Using UPET 0.3.1 with PET-OMat-S, we looked for the share of B replaced by Ga at which BP (zinc blende) attains a mean nearest-neighbour distance of 2.1791 Å, accepting results within 0.0200 Å. Runs are available at 0, 25, 50, 75 and 100 % and at no other settings.

The first run, at 100 %, gives 2.3843 Å.
Because the first run was already at a limit of the range and came out too high, the remaining choices all fall on one side. 75 % was next in line and produced 2.1731 Å.
The result falls within the tolerance, so this setting is the one we keep.